### A wanted mean nearest-neighbour distance for HfNb7C2N6 (Pmm2), reached by changing the biaxial strain in the (100) plane

The mean nearest-neighbour distance of HfNb7C2N6 (Pmm2) should reach 2.226 Å within 0.004 Å. The biaxial strain in the (100) plane is varied to find the point. Method: PET-OMat-S, program: UPET. The choice is limited to -3.6, -2.4, -1.2 and 0 %. Runs at other settings are not possible.

Run 1, at -2.4 %: 2.180 Å. Current value: too low. Since stretching a crystal usually moves its atoms apart, the search moves toward -1.2 %. The run at -1.2 % gives 2.206 Å. Drawing a straight line through the two latest runs points to about -0.3 %. So the next run is at 0 %, which gives 2.225 Å. This is within the tolerance. The search ends here.